Which biaxial strain in the (001) plane gives ScAlO3 (C2/m) the wanted in-plane stress

I looked for the biaxial strain in the (001) plane at which the in-plane stress of ScAlO3 (C2/m) comes to 4.86 GPa, within 0.50 GPa, using MACE-MPA-0 in MACE. We can only run the calculations at -1.6, -0.8, +0.8 and +1.6 %.

Starting at -1.6 % gives -5.60 GPa.

The value so far is too low. Since more stretching needs more tensile stress, the next run was +0.8 %, which gave 2.66 GPa.

The linear estimate from the last two runs is about +1.44 %. The closest setting available is +1.6 %, giving 5.18 GPa.

That is within the tolerance of the target, so the search ends here.